Calculations with PET-MAD-S 1.6+D3(BJ) in UPET 0.3.1, made for one candidate at a time, are used to identify which of 11 crystals of three elements has an isotopically pure lattice thermal conductivity at 300 K of 21.01 W/(m K), within 3.00 W/(m K). The following table lists the Debye temperature of each candidate, known from earlier calculations.

```
candidate         elastic Debye temperature (K)
Ga3In2N5 (I-4m2)                         502.29
LuSc3N4 (P-43m)                          397.85
GaAlP2 (P3m1)                            472.41
AlInO3 (R32)                             619.90
Ga6As5P (P3m1)                           337.97
Mg3Te2S (I-4m2)                          235.69
AlGa4P5 (R3m)                            438.54
Al6As5P (P3m1)                           402.77
In6As5P (P3m1)                           242.16
Cd3Hg2Te5 (R3m)                          126.99
AlGa4N5 (R3m)                            671.51
```

Guided by earlier results for crystals of three elements, in which a higher Debye temperature mostly came with a higher isotopically pure lattice thermal conductivity at 300 K, the search picks its candidates accordingly.

The first candidate is AlGa4N5, with a calculated isotopically pure lattice thermal conductivity at 300 K of 155.38 W/(m K). A lower Debye temperature is needed after this high result, and Mg3Te2S, at 235.69 K, is calculated next, giving 11.31 W/(m K). A linear estimate puts the target at a Debye temperature of about 265.03 K. Of the remaining crystals, In6As5P is nearest, at 242.16 K, and it yields 21.04 W/(m K). That crystal meets the target of 21.01 W/(m K), and the search stops here.